Sought is the thickness of a film with (001) faces at which MgTa2O6 (P4_2/mnm) has a band gap of 2.541 eV, within 0.009 eV. Calculations with LDA in VASP are used. Relaxation of the crystal structures had been carried out with PBEsol in advance. Results can be obtained at 4.6, 9.2, 13.8 and 18.4 Å and at no intermediate or additional settings.

The first run, at 9.2 Å, gives 2.490 eV. This is too low, and the direction is not yet known, so a second run is made at 18.4 Å. It gives 2.563 eV. A run at 13.8 Å, between 9.2 Å and 18.4 Å where the target lies, yields 2.541 eV. The target of 2.541 eV is thus met within the tolerance, and the search is concluded after three runs.